To find which of 13 crystals that contain sodium reached a Young's modulus of 71.14 GPa, within 8.00 GPa, candidates were calculated singly with PBE in VASP. The table below shows the formation energy for every candidate, taken from earlier calculations.

| candidate | formation energy (eV/atom) |
|---|---|
| NaScPd2 (P4/mmm) | -0.57 |
| Na4MgTe2BrCl (I4mm) | -1.14 |
| CsNaCl2 (R-3m) | -1.85 |
| Na2TaNbO6 (P4/m) | -2.60 |
| NaLaHf2O6 (P4/mmm) | -3.27 |
| Na2BiSbO4 (C2) | -1.45 |
| NaLaAsI (P4/mmm) | -1.27 |
| KNa3Se2 (P-4m2) | -1.04 |
| NaLaO2 (I4_1/amd) | -2.71 |
| NaLi6BiO6 (R-3m) | -1.69 |
| Na2LiGa3Se3S3 (P31m) | -0.76 |
| NaTiAgWO6 (R3) | -2.08 |
| Na2CdGe (F-43m) | -0.10 |

Previous calculations on crystals that contain sodium had shown a tendency for the Young's modulus to be lower when the formation energy was higher. That tendency guided which candidate came next. Na4MgTe2BrCl was calculated first. Its Young's modulus came to 29.33 GPa. Too low, and the search moved to a lower formation energy, choosing NaLi6BiO6 (-1.69 eV/atom), which gave 71.37 GPa. With that result, the search had found its crystal after two runs.